The target is a density of states near the Fermi level of 0.489 states/eV per atom for ScAl (CsCl type), with a tolerance of 0.010 states/eV per atom. Runs with r2SCAN in VASP are made at different values of the thickness of a film with (110) faces until it is met. The crystal structures were relaxed beforehand with PBEsol. The accessible settings are limited to 7.1, 11.8, 16.6 and 21.3 Å.

Starting at 11.8 Å, the calculation returns 0.523 states/eV per atom. The value so far exceeds the target. To find the direction, a second run is made at 21.3 Å, which gives 0.453 states/eV per atom. The results at 11.8 Å and 21.3 Å bracket the target. A run at 16.6 Å, which lies between them, gives 0.492 states/eV per atom. The target of 0.489 states/eV per atom is thus met within the tolerance. The search ends after three runs.